Using PBEsol in CP2K, the formation energy is calculated for candidates from 8 crystals that contain hafnium in turn until one lies within 0.1000 eV/atom of -2.5322 eV/atom.

The following values of the mean nearest-neighbour distance come from earlier calculations on the candidates.

```
candidate,mean nearest-neighbour distance (Å)
ZrHfO4 (I4_1/a),2.0518
CaSc2HfO6 (P4/mmm),2.1136
HfAlTlBi2 (P-4m2),3.0132
RbScHf2O6 (P4/mmm),2.1082
HfAu2Sn (Heusler),2.9449
HfTiSi2 (Pmmm),2.6757
HfNb3O8 (C222),2.0209
HfAl (WC type),2.9916
```

Earlier results for crystals that contain hafnium show that those with a larger mean nearest-neighbour distance mostly have a higher formation energy. This guides the choice of the next candidate.

For the first candidate, HfAl, the formation energy comes out as -0.2530 eV/atom. Above target. Next is CaSc2HfO6, chosen for its smaller mean nearest-neighbour distance (2.1136 Å), with the result -2.9080 eV/atom. To bring the value up, HfTiSi2 is calculated next, with a larger mean nearest-neighbour distance of 2.6757 Å. It yields -0.5789 eV/atom. The search ends without a match. Judging from the results so far and the rule guiding the search, the wanted crystal should have a mean nearest-neighbour distance between 2.1136 Å and 2.6757 Å, but none of the remaining candidates falls in that range. The closest result was that of CaSc2HfO6, at -2.9080 eV/atom.